Biaxial strain in the (001) plane needed to reach a target mean nearest-neighbour distance for Sr2NbVO6 (P4/mmm)

At which biaxial strain in the (001) plane does the mean nearest-neighbour distance of Sr2NbVO6 (P4/mmm) reach 2.1182 Å, within 0.0020 Å? Calculations with PBE in VASP 6.6.1 answer this. At settings other than -2.25, -1.5, -0.75 and 0 %, no runs can be done.

With 0 % as the starting point, the value is 2.1543 Å. So far the result is too high. Because stretching a crystal usually moves its atoms apart, the search turns to −0.75 %. The run there gives 2.1459 Å. Right direction, but short of the target. Going on to −1.5 % gives 2.1317 Å. Drawing a straight line through the last two points puts the target near −2.21 %, so −2.25 % comes next and gives 2.1178 Å. The target of 2.1182 Å is met within the tolerance, and the search is complete after four runs.